**Finding the biaxial strain in the (001) plane that gives Ir (fcc) a desired Drude plasma energy**

At which biaxial strain in the (001) plane does the Drude plasma energy of Ir (fcc) come to 10.78 eV, within 0.04 eV? We settle this by calculations with optB86b-vdW in VASP 6.6.1. Calculations are available only at the following settings: -3, -1.5, 0, +1.5 and +3 %.

Starting at 0 %, the result is 10.44 eV. Since the result is too low and one point says nothing about the trend, we add a run at +1.5 %. It gives 10.30 eV.

Following a straight line through the previous two results leads to about -3.6 %, so the next run is at -3 %. It gives 10.89 eV. A linear estimate from the last two points puts the target near -2.2 %, so we run at -1.5 %, the closest setting, and obtain 10.71 eV. Neither -3 % nor -1.5 % gives a result within the tolerance, although the target of 10.78 eV lies between their results. Since they are neighbouring settings, there is nothing left to try. We report -1.5 % as the closest, with 10.71 eV, and note that a straight line between the two results reaches the target near -2.1 %.